This search aims to find which of 12 crystals that contain cadmium reaches a volume per atom of 21.2 Å³, to within 0.9 Å³. The calculations use r2SCAN in VASP 6.6.1, one crystal after another.

For every candidate, the mean atomic mass is known in advance and given in the following table.

```
candidate             mean atomic mass (u)
ZnCd4HgTe3Se3 (Cm)                   111.3
Cd2SiSnAs4 (Ama2)                     83.9
Cd2TeSe (P6_3mc)                     107.8
MgZn6CdO8 (Pm)                        41.1
CdCu2SnS4 (I-4)                       60.8
RbCdSb (P4/nmm)                      106.5
Zn3CdSi2Ge2O12 (P1)                   35.1
RbCd2AsSe (I-4m2)                     92.8
Cd4Ag5 (I4/mmm)                      109.9
CdP4 (P2_1/c)                         47.3
Cd2AsCl (P-6m2)                       83.8
Zn6Cd6Te2SeS9 (P31m)                  70.4
```

Earlier results for crystals that contain cadmium offer a useful guide: among them, a higher mean atomic mass mostly goes with a larger volume per atom. That pattern shapes the choice of which candidate to try. The search starts with ZnCd4HgTe3Se3, which gives 31.0 Å³. Being too high, the result points towards a lower mean atomic mass, so Cd2SiSnAs4 is tried next. Its mean atomic mass is 83.9 u, and it yields 26.3 Å³. A straight line through the last two results puts the target at a mean atomic mass of about 54.2 u. Of the crystals left, CdCu2SnS4 comes closest with 60.8 u, and it gives 21.2 Å³. With that, the target of 21.2 Å³ is met within the tolerance, and the search has found its crystal after three runs.